### Matching a wanted density of states near the Fermi level among crystals of space group Pmm2 that contain vanadium

We have 10 crystals of space group Pmm2 that contain vanadium and want one with a density of states near the Fermi level of 1.023 states/eV per atom, allowing 0.008 states/eV per atom. Calculations with PBEsol in VASP are made for one candidate at a time. For each candidate, the table lists the mean nearest-neighbour distance from earlier calculations.

| candidate | mean nearest-neighbour distance (Å) |
|---|---|
| HfTi2VN4 | 2.107 |
| TiVSiGe | 2.577 |
| TaV3Si3Ge | 2.475 |
| HfTiV2N4 | 2.065 |
| NbV2NiSi4 | 2.437 |
| VWN2 | 2.106 |
| VCrN2 | 2.016 |
| VMoN2 | 2.093 |
| LuZrTaV | 2.865 |
| VSn2SbO6 | 1.977 |

We let earlier results for crystals of space group Pmm2 that contain vanadium guide the choice. In those, a larger mean nearest-neighbour distance mostly came with a higher density of states near the Fermi level.

1. The search opens with VSn2SbO6. Its density of states near the Fermi level is 0.254 states/eV per atom.
2. Since we are below the target, we choose a crystal with a larger mean nearest-neighbour distance. LuZrTaV, at 2.865 Å, gives 1.020 states/eV per atom.

This value is within the tolerance, so this crystal is the one we wanted.